The search concerned WMoTe4 (single layer): at which biaxial strain in its plane would its minimum direct gap be 0.94 eV, within 0.01 eV? It was carried out with PBE in CP2K. Calculations could be performed at -1.6, -0.8, 0, +0.8 and +1.6 %, and at these settings alone.

A first run was made at 0 %. It gave 1.01 eV.

The value was too high. Since one run alone did not indicate the direction, a second one followed at −0.8 %, giving 1.07 eV.

A straight line through the two most recent runs met the target at roughly +0.93 %. Since +0.8 % was the nearest available setting, it was taken next. It gave 0.95 eV.

With 0.95 eV at +0.8 %, the target was met, and no further runs were needed. The search had taken three runs.